## Matching a band gap specification within crystals of space group P3m1 that contain chlorine

Target: a band gap of 0.42 eV, within 0.05 eV, among 9 crystals of space group P3m1 that contain chlorine. Each candidate is calculated in turn with HSE06 in VASP. Relaxation of the crystal structures had been carried out with PBE+D3(BJ) beforehand. Known values of mean atomic mass for all candidates are given in the following table.

```json
[
  {"candidate": "MgCdAsCl", "mean atomic mass (u)": 61.8},
  {"candidate": "Hg2PCl", "mean atomic mass (u)": 116.9},
  {"candidate": "Zn2NCl", "mean atomic mass (u)": 45.1},
  {"candidate": "CdHgAsCl", "mean atomic mass (u)": 105.8},
  {"candidate": "Zn2PCl", "mean atomic mass (u)": 49.3},
  {"candidate": "CuBiSbCl", "mean atomic mass (u)": 107.4},
  {"candidate": "Be2BiCl", "mean atomic mass (u)": 65.6},
  {"candidate": "TiAsCl", "mean atomic mass (u)": 52.7},
  {"candidate": "MgZnAsCl", "mean atomic mass (u)": 50.0}
]
```

Guided by earlier results for crystals of space group P3m1 that contain chlorine, where a higher mean atomic mass mostly came with a smaller band gap, the search picks candidates accordingly.

The first candidate is CdHgAsCl, and its band gap comes out as 0.00 eV. Next, Be2BiCl, picked for its lower mean atomic mass of 65.6 u because the last value was too low. It returns 0.00 eV. With the result too low, the search moves to Zn2PCl, whose mean atomic mass is 49.3 u, a lower value. It yields 0.43 eV. The crystal meets the requirement, so no further candidates are checked. Total: three runs.